Among 12 crystals of space group I-42d, I search for a band gap of 2.69 eV within 0.10 eV, using WC in SIESTA 5.4.2 for one candidate after another. The table gives the volume per atom of each candidate, taken from earlier calculations.

```
candidate  volume per atom (Å³)
MgSiAs2                   23.80
InAgS2                    24.19
AlInAs2                   25.64
MgSnAs2                   28.14
AlAgTe2                   30.05
CaGeN2                    13.12
ZnGeN2                    11.45
TlCuSe2                   26.03
CdCN2                     16.75
ZnSnAs2                   25.38
MgGeAs2                   25.27
GaCuSe2                   22.15
```

Earlier results for crystals of space group I-42d show that those with a larger volume per atom mostly have a smaller band gap. I used this to choose among the candidates.

1. The first candidate is AlInAs2, with a band gap of 0.81 eV.
2. That is too low, so I take a crystal with a smaller volume per atom next: CaGeN2, with 13.12 Å³. It gives 2.63 eV.

This is the crystal I was looking for.